Calculations with PBE in GPAW are used to identify which of 11 crystals of space group Imm2 reaches a volume per atom of 33.9 Å³, within 0.7 Å³. The candidates are treated one at a time.

The mean atomic mass is already known for each candidate and is listed in the following table.

| candidate | mean atomic mass (u) |
|---|---|
| Si3Ge2C | 40.25 |
| Hf2Ti2MoN5 | 61.87 |
| ZnCd2SeS2 | 72.22 |
| Zn2CdO3 | 48.53 |
| Si3Ge3N8 | 29.59 |
| Si4Ge3SnC2 | 47.30 |
| Ga3Sb2As | 87.94 |
| BaCaZr2O6 | 45.59 |
| HfVAsP | 83.83 |
| ZrTiPb2O6 | 64.95 |
| In3Sb2As | 110.48 |

Previous results for crystals of space group Imm2 reveal that the mean atomic mass and the volume per atom tend to rise together, those with a higher mean atomic mass mostly having a larger volume per atom. This helps to narrow the search. The first calculation, for Si3Ge3N8, yields 9.4 Å³. Too low, then. Moving to a higher mean atomic mass leads to In3Sb2As (110.48 u), for which the calculation returns 33.7 Å³. This crystal is therefore the one sought, and the search ends here.